The task is to find, among 12 crystals that contain silicon, one whose minimum direct gap is 0.7 eV, within 0.1 eV. Candidates are calculated one after another with r2SCAN in VASP.

The table below gives the known mean atomic mass of every candidate.

```
candidate,mean atomic mass (u)
SiSn3O8 (R-3),43
SiO2 (C2/m),20
Ge2SiN4 (P2_1/m),33
Si5PbC6 (P31m),35
SiGe2SnO8 (C2/m),35
SiGe4Sn (I-4m2),73
MgSiO3 (Cm),20
Si7Ge9 (Cm),53
GeSiC2 (P6_3mc),31
ZnSi2SnO6 (C2/c),34
Si11Ge3 (Imm2),38
HfSiSn2O8 (Pmmm),48
```

Earlier results for crystals that contain silicon show that those with a higher mean atomic mass mostly have a smaller minimum direct gap. We use this to guide the choice.

Candidate one: SiO2. Result: 6.9 eV. The value is above the target. A higher mean atomic mass is therefore sought, and Si7Ge9 (53 u) is calculated next, giving 0.7 eV. The result is close enough to 0.7 eV, so we have found the crystal we were after.